Calculations with r2SCAN+D3(BJ) in VASP are carried out on 16 crystals of space group P2_1/c, one at a time, to find one with a formation energy of -1.5293 eV/atom, within 0.0600 eV/atom.

Earlier calculations provide the mean nearest-neighbour distance for every candidate, as summarised in the following table.

\begin{tabular}{lr}
\hline
candidate & mean nearest-neighbour distance (Å) \\
\hline
S3Cl2 & 2.0949 \\
GeSe2 & 2.3639 \\
P2Se3 & 2.2821 \\
Te3Cl2 & 2.5875 \\
Se3Cl2 & 2.3016 \\
VF4 & 1.8128 \\
H3C4S & 1.1978 \\
ZnSnN2 & 2.0249 \\
P2S3 & 2.1174 \\
C5Br4 & 1.6114 \\
As2S3 & 2.2653 \\
GeSeS & 2.2729 \\
H4C5 & 1.1213 \\
ZnC2S4 & 1.7233 \\
ZrSe2 & 2.6702 \\
TeH3C4 & 1.2428 \\
\hline
\end{tabular}

In earlier results for crystals of space group P2_1/c, those with a larger mean nearest-neighbour distance have mostly shown a lower formation energy. The search makes use of this relation when selecting candidates.

The first candidate is H4C5, whose formation energy comes out as -0.0595 eV/atom. The value lies above the target. The search therefore moves to ZnSnN2, whose mean nearest-neighbour distance of 2.0249 Å is larger, and obtains -0.0900 eV/atom. This is too high, so a crystal with a larger mean nearest-neighbour distance is chosen next: Te3Cl2, with a mean nearest-neighbour distance of 2.5875 Å. It gives -0.4028 eV/atom. As the result is too high, a candidate with a larger mean nearest-neighbour distance is taken next. For ZrSe2 (2.6702 Å), the calculation gives -1.4924 eV/atom. With this result the search is complete after four runs. The crystal matches -1.5293 eV/atom within the tolerance.